Let's find which strain along [010] under uniaxial stress brings the maximum zone-centre phonon frequency without LO shift of GeSnO4 (Cmmm) to 934.75 cm⁻¹, within 2.00 cm⁻¹. The calculations use rigid-ion Morse in LAMMPS. We can only run the calculation at a fixed set of settings, namely -1.2, 0, +1.2 and +2.4 %.

So first we try 0 %. That gives 917.31 cm⁻¹. The result is too low. To find out which direction helps, we make a second run at -1.2 %, which comes out at 933.47 cm⁻¹. Since this is within the tolerance of the target value, there is no need for another run.